This section records a search among 9 crystals that contain bromine for one with a band gap of 4.122 eV, with a tolerance of 0.200 eV. Candidates are calculated one after another with PW91 using FLEUR. Each structure had first been relaxed with PBEsol.

The table below gives the known mean atomic mass of each candidate.

```
candidate   structure  mean atomic mass (u)
RbBr        CsCl type                    83
AgSn2AsBr2      P-6m2                    97
Cs2YInBr6       Fm-3m                    95
KNa3Br4         Pm-3m                    53
BaNa4S2Br2     P4/mmm                    50
Ag2AuBr3        P-3m1                   109
Rb2SnBr6        Fm-3m                    85
Tl2BrCl          R-3m                   131
Au4BrCl3       P4/mmm                   122
```

In earlier results for crystals that contain bromine, a smaller band gap was mostly found where the mean atomic mass was higher. This relation, limited to crystals that contain bromine, is used to select candidates.

1. The first calculation, for Cs2YInBr6, yields 2.702 eV.
2. Since the result falls short of the target, RbBr is chosen next for its lower mean atomic mass of 83 u. Its value is 4.220 eV.

The search therefore ends here, after two runs, with this crystal as the answer.